A crystal with a band gap of 0.651 eV (tolerance 0.080 eV) is sought among 10 crystals that contain silicon. Each candidate is calculated in turn, using r2SCAN+rVV10 in the unnamed plane-wave code. For reference, the mean nearest-neighbour distance of each candidate, known from previous calculations, is tabulated here.

```
candidate	structure	mean nearest-neighbour distance (Å)
Ti3SiC2	P6_3/mmc	2.20
Si3Ge	R3m	2.36
CoNiPdRuSi8	R3m	2.34
Si6PbC7	R3m	1.90
Si4Ge	R3m	2.36
Ti2SiSnO8	Cmm2	1.86
ZnSiN2	R3m	1.77
SiGeSn	C2/m	2.46
ZrSiO4	I4_1/a	1.73
SiSnPb2O8	Cmm2	1.92
```

In earlier results for crystals that contain silicon, the band gap is mostly smaller where the mean nearest-neighbour distance is larger. This was taken as a guide for the search among crystals that contain silicon.

First run, ZrSiO4: band gap 4.769 eV. Too high. Next is Si3Ge, whose mean nearest-neighbour distance is larger (2.36 Å). Result: 0.682 eV. Si3Ge gives 0.682 eV, which is accepted.